The aim here is to find the biaxial strain in its plane at which Al2SeS (single layer) has a band gap of 1.878 eV, to within 0.009 eV, using PBEsol in GPAW. The choice is restricted to the settings 0, +1, +2 and +3 %, since runs are possible at these values only.

At 0 %, the starting point, the result is 1.994 eV. With the first run already at an end of the range and its value too high, there was just one direction left to go. Moving that way to +2 % gave 1.881 eV. The result falls within the tolerance, which completes the search in two runs.